# The density of K3AuO (Pm-3m) as a function of pressure: locating a target value

The aim here is to find the pressure at which the density of K3AuO (Pm-3m) comes to 4.274 g/cm³, within 0.030 g/cm³. Each step is an r2SCAN calculation run in VASP 6.6.1. Calculations are available only at 0, 1.5, 3 and 4.5 GPa, so the answer has to be one of these settings.

Starting at 0 GPa, we find 3.837 g/cm³.

At present the result is too low. We know that pressure raises the density, and this points towards 3 GPa. That setting gives 4.269 g/cm³. That is close enough to 4.274 g/cm³, and the search stops after two runs.